**Selection by effective electron mass within crystals of four elements**

The aim of this search is to find which of 9 crystals of four elements has an effective electron mass of 0.47 mₑ, within 0.02 mₑ. The effective electron mass is calculated for one candidate at a time with PBE in CP2K 2026.2. The candidates and their minimum direct gaps, as known from earlier calculations, are summarised below.

```
candidate  structure  minimum direct gap (eV)
RbCaInP2       P-4m2                     0.83
ZrTa2HgO8         Cm                     1.74
Cd2ClOF         Cmme                     0.96
SrZrTeO2      P4/mmm                     1.88
YAlInN3         Imm2                     1.19
Zr2HfSiO8       Amm2                     3.62
ZnHgSiS4         I-4                     2.03
Mg2SiCO6         R32                     4.50
Zr2HfTiO8         Cm                     3.01
```

For crystals of four elements, a larger minimum direct gap has mostly been accompanied by a larger effective electron mass in earlier results. This relation is used to direct the search.

The first candidate is RbCaInP2, whose effective electron mass comes out as 0.21 mₑ. The result lies below the target. Accordingly, ZnHgSiS4 was selected, whose minimum direct gap of 2.03 eV is larger. Its calculation yielded 0.23 mₑ. Since the value falls short of the target, the next candidate was chosen with a larger minimum direct gap. This is Zr2HfTiO8, at 3.01 eV, and the result was 0.99 mₑ. The search is complete, and it has not produced a match. Taking the results to date and the guiding rule into account, the minimum direct gap of the wanted crystal should be between 2.03 eV and 3.01 eV. The untried candidates do not include any with a value in that interval. The closest result obtained was 0.23 mₑ, for ZnHgSiS4.